We search 8 crystals of space group P-6m2 for one with an elastic constant C13 of 8.58 GPa to within 0.60 GPa, running PBE+D3(BJ) calculations in the unnamed plane-wave code one candidate at a time. Here is the volume per atom of each candidate, as found in earlier calculations.

<table>
<tr><th>candidate</th><th>volume per atom (Å³)</th></tr>
<tr><td>TaMoTe2Se2</td><td>22.4</td></tr>
<tr><td>HfMoS4</td><td>19.2</td></tr>
<tr><td>WMo3S8</td><td>17.3</td></tr>
<tr><td>ReW3Se8</td><td>19.7</td></tr>
<tr><td>TaTeS</td><td>21.5</td></tr>
<tr><td>TiTaSe4</td><td>20.6</td></tr>
<tr><td>AlBPN</td><td>14.1</td></tr>
<tr><td>ZrWTe2S2</td><td>22.7</td></tr>
</table>

Earlier results for crystals of space group P-6m2 show that those with a larger volume per atom mostly have a higher elastic constant C13. We use this to guide the choice.

We start with AlBPN, whose elastic constant C13 comes out as −0.17 GPa. That is too low, so the next candidate should have a larger volume per atom: HfMoS4, with 19.2 Å³. It gives 8.74 GPa. That matches the target of 8.58 GPa, so this is the crystal we were looking for, found after two runs.